Target: a Young's modulus of 380.9 GPa, within 40.0 GPa. Candidates: 12 elemental crystals. Method: PBE in the unnamed plane-wave code, one candidate per run.

Values of volume per atom for each candidate, from earlier calculations, are listed below.

| candidate | volume per atom (Å³) |
|---|---|
| Bi (R-3m) | 36.9 |
| Co (Fd-3m) | 11.5 |
| Si (diamond) | 20.5 |
| Fe (fcc) | 10.5 |
| Cu (fcc) | 11.9 |
| Fe (hcp) | 10.2 |
| Sr (bcc) | 53.8 |
| Fe (bcc) | 11.4 |
| Ge (diamond) | 23.9 |
| C (diamond) | 5.7 |
| C (P6_3/mmc) | 5.7 |
| Sb (R-3m) | 31.9 |

Earlier results show that Young's moduli of elemental crystals mostly fall as their volumes per atom rise. The choice of candidates follows this.

First run: Co, with a Young's modulus of 213.7 GPa.

The result falls short of the target. The next candidate has a smaller volume per atom: C (P6_3/mmc) (5.7 Å³), which gives 1119.7 GPa.

A linear estimate from the last two results gives a volume per atom of roughly 10.4 Å³. The closest remaining candidate is Fe (fcc) (10.5 Å³), with a result of 358.1 GPa.

With this result the target of 380.9 GPa is met. This is the crystal sought.